Goal: find, among 12 crystals of space group P4/mmm, a crystal whose formation energy is -1.3670 eV/atom within 0.1000 eV/atom. Calculations use PBEsol in Quantum ESPRESSO 7.5, one candidate at a time.

Mean nearest-neighbour distances for each candidate, from earlier calculations:

| candidate | mean nearest-neighbour distance (Å) |
|---|---|
| SrLi4Se2I2 | 2.677 |
| Ca2TiNbO6 | 2.112 |
| NaLaTi2S6 | 2.524 |
| MgCoNi2C | 2.022 |
| YBi2ClO4 | 2.383 |
| Al3Cu2Ag | 2.614 |
| Fe2NiPd | 2.559 |
| LiZnPt6 | 2.712 |
| SrHf2SnO6 | 2.214 |
| MgTi | 2.884 |
| Pb2SbF | 2.713 |
| TiMo3 | 2.702 |

Earlier results for crystals of space group P4/mmm show that those with a larger mean nearest-neighbour distance mostly have a higher formation energy. This guides the choice among the candidates.

The search starts with TiMo3, whose formation energy comes out at -0.1152 eV/atom. Above target, so the next pick is NaLaTi2S6, whose mean nearest-neighbour distance, 2.524 Å, is smaller. Result: -1.4310 eV/atom. That matches the target within tolerance, and the search ends with this crystal.